Among 11 crystals that contain germanium, one was sought with a mean nearest-neighbour distance of 2.1966 Å, within 0.0300 Å. The PET-OMAD-S calculations, run in UPET, took one candidate at a time. For each candidate, the mean atomic mass was known beforehand:

```
candidate   structure  mean atomic mass (u)
Ti4Ge3C            Pm                  52.7
Au3Ge           Fm-3m                 165.9
CoMoGe2          P2_1                  75.0
ZrWSi2Ge2        Amm2                  79.4
Si6GeC             Pm                  31.6
TiPdGe         P4/nmm                  75.6
ZrSi2GeO8          Pm                  29.0
Si2Ge3           R-3m                  54.8
ZrMoSiGe       P4/mmm                  72.0
Si2Ge3SnN8       R-3m                  36.1
Si8Ge2SnC          P1                  41.7
```

For crystals that contain germanium, earlier results suggested that a higher mean atomic mass usually meant a larger mean nearest-neighbour distance, so the search followed that lead.

The first candidate was Au3Ge, with a mean nearest-neighbour distance of 2.8276 Å. Since the value was above the target, ZrWSi2Ge2 was tried next, with a lower mean atomic mass of 79.4 u. The result was 2.7192 Å. With the result too high, the next pick was ZrSi2GeO8, whose mean atomic mass was lower at 29.0 u. It gave 1.8369 Å. Joining the last two results with a straight line suggested a mean atomic mass near 49.5 u. Ti4Ge3C, at 52.7 u, was the nearest remaining choice and gave 2.1927 Å. This crystal met the target, and the search ended there.